The aim here is to find the biaxial strain in the (001) plane at which the mean nearest-neighbour distance of Fe3Co (P4/mmm) reaches 2.458 Å within 0.001 Å, using EAM calculations in LAMMPS 22 Jul 2025. Runs are available at -1.5, -0.75, 0, +0.75 and +1.5 % and at no other settings, which means the setting in question can only be one of these.

The first run, at 0 %, gives 2.465 Å.

It is known that stretching a crystal usually moves its atoms apart. With the current value too high, this pointed the search toward -1.5 %, and the run there gave 2.458 Å.

That is close enough to 2.458 Å to fall within the tolerance, and no further runs were needed.